To find a longitudinal speed of sound of 8.4 km/s, within 0.2 km/s, among 11 crystals of space group R3m, we evaluate the candidates one at a time with PET-OMAD-S in UPET. Each candidate's mean atomic mass is known in advance, as the following table shows.

```
candidate	mean atomic mass (u)
GaInP2	61.6
Hf3VC2N2	79.8
Cd2SnPb2Se5	115.3
MgCdTe2	98.0
ScNbCS	45.5
Ge4SnTe2Se3	90.1
SiGe4SnN8	39.2
MgCdS2	50.2
MgCdSe2	73.7
Cd2AsCl	83.8
NaMoSO	41.7
```

For crystals of space group R3m, earlier results link a higher mean atomic mass to a lower longitudinal speed of sound in most cases, and the search relies on this link.

A calculation for Ge4SnTe2Se3, the first candidate, yields 3.4 km/s. That is too low, so the next candidate has a lower mean atomic mass: SiGe4SnN8, at 39.2 u. It gives 8.3 km/s. This crystal is the one the search looks for, so the search ends.